# Worked solution: a target linear thermal expansion coefficient at 300 K among crystals of space group Pm-3n

Question: which of these 10 crystals of space group Pm-3n reaches a linear thermal expansion coefficient at 300 K of 6.70 ×10⁻⁶/K, within 0.10 ×10⁻⁶/K? I answer it by calculating candidates one by one with PET-OMAD-S in UPET. For each candidate I already know the shear modulus from earlier calculations:

| candidate | shear modulus (GPa) |
|---|---|
| V3Ge | 70.5 |
| Zr3Au | 60.5 |
| Cr3Si | 156.6 |
| V3Sb | 84.6 |
| Zr3Hg | 54.4 |
| Zr3Sn | 32.6 |
| Nb3Rh | 73.0 |
| Nb3Sb | 83.0 |
| Ti3Hg | 73.2 |
| Ta3Sb | 90.5 |

I choose using a trend from earlier results for crystals of space group Pm-3n: where the shear modulus is higher, the linear thermal expansion coefficient at 300 K is mostly smaller. I begin with Nb3Sb and get a linear thermal expansion coefficient at 300 K of 8.02 ×10⁻⁶/K. To bring the value down I need a higher shear modulus, so I calculate Ta3Sb (90.5 GPa) and find 7.80 ×10⁻⁶/K. The value is too high, so the next candidate is Cr3Si, with a higher shear modulus of 156.6 GPa. It yields 6.72 ×10⁻⁶/K. This crystal meets the requirement, and the search ends.